## Finding the share of Sb replaced by As that gives BSb (zinc blende) the wanted bulk modulus

This entry tracks the search for the share of Sb replaced by As that brings the bulk modulus of BSb (zinc blende) to 101.99 GPa, within 1.00 GPa, using PET-OMAD-S calculations in UPET. The available runs cover 0, 25, 50, 75 and 100 %, and nothing in between or beyond.

We start at 100 %, which gives 133.66 GPa. An extreme setting was tried first. The value there is too high. Only one direction is left open. Setting 50 % is run next. It yields 114.45 GPa. The last two points, joined by a straight line, hit the target at about 18 %. At 25 %, the nearest setting on offer, the result is 106.31 GPa. A linear estimate from the last two runs points to about 12 %. We use 0 %, the closest setting available, and get 99.04 GPa. Neither 0 % nor 25 % gives a result within the tolerance, although the target of 101.99 GPa lies between them and no setting sits in between. The best available is 0 %, which gives 99.04 GPa. Drawing a straight line between the two results, the target would be reached at roughly 10 %.

For reference, this is the full set of runs, in the order in which we made them.

| share replaced (%) | bulk modulus (GPa) |
|---|---|
| 100 | 133.66 |
| 50 | 114.45 |
| 25 | 106.31 |
| 0 | 99.04 |